Which crystal should we pick? The candidates are 12 crystals of three elements. The goal is a maximum zone-centre phonon frequency without LO shift of 124.68 cm⁻¹, within 20.00 cm⁻¹. We compute the maximum zone-centre phonon frequency without LO shift of each candidate separately, with PET-OMat-S in UPET.

Each candidate's volume per atom is known from earlier calculations. The table lists them.

| candidate | volume per atom (Å³) |
|---|---|
| HfNbSi2 (Pmmm) | 16.8 |
| Al4InN5 (Immm) | 9.4 |
| Sc3In2N5 (R-3m) | 12.1 |
| Sn5Te4Se (R-3m) | 31.8 |
| GaSn2Pb2 (P2/c) | 28.6 |
| Fe2NiPt (P2/m) | 12.7 |
| Mn3Rh3Sn2 (P4mm) | 15.5 |
| Hf2TiC3 (P-3m1) | 11.8 |
| Zr2Ru3N5 (R-3m) | 10.5 |
| Fe2NiPt (Pmm2) | 12.7 |
| HfTiN (Pm) | 14.0 |
| TiNb2Mo3 (P4/mmm) | 16.6 |

For crystals of three elements, past results show a trend. When the volume per atom is larger, the maximum zone-centre phonon frequency without LO shift is mostly lower. We let this guide the search.

1. Our first calculation is for HfNbSi2. It gives 370.95 cm⁻¹.
2. Above the target, so the next candidate should have a larger volume per atom. GaSn2Pb2, at 28.6 Å³, gives 138.43 cm⁻¹.

We have found the crystal we were looking for. The search is over.